**Searching crystals that contain zinc for a target maximum zone-centre phonon frequency without LO shift**

To find which of 11 crystals that contain zinc reaches a maximum zone-centre phonon frequency without LO shift of 242.57 cm⁻¹ within 20.00 cm⁻¹, calculations with SevenNet-0 in SevenNet are made candidate by candidate. For each candidate, earlier calculations give the mean nearest-neighbour distance shown in the table.

| candidate | mean nearest-neighbour distance (Å) |
|---|---|
| Zn3SeS2 (P3m1) | 2.38 |
| MgZn2CuO4 (P-42m) | 1.99 |
| LaYZnO4 (I4mm) | 2.09 |
| Li2ZnSnS4 (I-4) | 2.39 |
| ZnAlInO4 (R3m) | 1.97 |
| HfZn2GeO6 (R3) | 1.96 |
| ZnIn4GeN6 (Cm) | 2.02 |
| MgZnSn2O6 (R3) | 2.06 |
| ZnCd2HgTe4 (P3m1) | 2.80 |
| Zn2CuO3 (P6_3mc) | 1.99 |
| NbVZn6 (P4/mmm) | 2.72 |

For crystals that contain zinc, earlier results indicate that the maximum zone-centre phonon frequency without LO shift is mostly lower where the mean nearest-neighbour distance is larger. The search uses this as a guide.

Calculated first, MgZnSn2O6 gives 584.81 cm⁻¹. Too high a result calls for a larger mean nearest-neighbour distance, and NbVZn6, with 2.72 Å, gives 231.82 cm⁻¹. Since this is within the tolerance of the target value, this crystal is the one that was looked for, found after two runs.